Here 13 point defects in crystals that contain zinc are searched for a maximum gap near the Fermi level of 1.76 eV, within 0.08 eV, with one candidate at a time calculated by HSE06 in the unnamed code.

Earlier calculations provide the change in volume per atom for every candidate, as collected in the following table.

| candidate | crystal structure | defect | change in volume (%) |
|---|---|---|---|
| Ca3Zn2Cu2P4 | P-3m1 | Sb-doped, cell of 33 atoms | 2.70 |
| ZnAl2O4 | spinel | P-doped, cell of 28 atoms | 5.64 |
| Mg2Zn2HgSe5 | I-4m2 | As-doped, cell of 50 atoms | 0.30 |
| ZnSnAs2 | I-42d | Pb-doped, cell of 32 atoms | 0.62 |
| ZnAlNO | Pca2_1 | C-doped, cell of 32 atoms | 1.14 |
| Mg2Zn2Hg3Te7 | Cm | 4.76% Sb | −0.18 |
| Ba2ZnAsN | P2_1/m | Cu-doped, cell of 40 atoms | −0.29 |
| ZnGaNO | Pca2_1 | Se-doped, cell of 32 atoms | 5.79 |
| ZnTe | zinc blende | Sn-doped, cell of 32 atoms | 3.15 |
| ZnCd5Se2S4 | Cm | Br-doped, cell of 24 atoms | 3.66 |
| Zn2BiSbO6 | R-3 | Se-doped, cell of 30 atoms | 8.43 |
| Zn3N2 | Ia-3 | Ga-doped, cell of 40 atoms | 0.83 |
| ZnAg2SnS4 | I-42m | V-doped, cell of 32 atoms | −1.88 |

Earlier results for point defects in crystals that contain zinc show that those with a larger change in volume per atom mostly have a larger maximum gap near the Fermi level, which guides the choice among these candidates. The search starts with Mg2Zn2Hg3Te7 with 4.76% Sb, which gives 1.08 eV. That is too low, so a crystal with a larger change in volume per atom comes next: Sb-doped Ca3Zn2Cu2P4, whose change in volume per atom is 2.70 %. It gives 0.61 eV. Here the rule of thumb fails: Sb-doped Ca3Zn2Cu2P4 moved the result away from the target, and the change in volume per atom is clearly not all that counts. The search proceeds. Next, because the value is too low, comes Se-doped ZnGaNO, whose change in volume per atom of 5.79 % is larger. Its result is 2.24 eV. Taking a straight line through the last two results, a change in volume per atom of about 4.88 % should meet the target. This makes P-doped ZnAl2O4, at 5.64 %, the next choice, and it gives 2.49 eV. With P-doped ZnAl2O4, the result moved further from the target, against the guide, so the change in volume per atom alone does not settle the matter. The search goes on. With the result above the target, Sn-doped ZnTe is chosen for its smaller change in volume per atom of 3.15 %. It gives 1.16 eV. A straight line through the last two results puts the target at a change in volume per atom of about 4.27 %. Of those left, Br-doped ZnCd5Se2S4 comes nearest (3.66 %), and it gives 1.73 eV. The crystal thus meets the target within the tolerance, and the search ended.